At which biaxial strain in the (001) plane does the volume per atom of AlGaCu2O4 (Imm2) come to 10.37 Å³, within 0.01 Å³? We answer this with r2SCAN runs in VASP 6.6.1. The only settings we can calculate are -1, -0.5, 0, +0.5 and +1 %.

The run at +1 % gives 10.59 Å³.

So far the value is too high, and stretching a crystal usually gives it more volume. This points to 0 % as the next setting. It gives 10.44 Å³.

From the last two runs a straight line gives roughly -0.47 %. We take -0.5 % as the nearest setting. Result: 10.37 Å³.

The result falls within the tolerance, and the search ends.

Below, every run from this note appears in the order of execution.

| strain (%) | volume per atom (Å³) |
|---|---|
| 1 | 10.59 |
| 0 | 10.44 |
| -0.5 | 10.37 |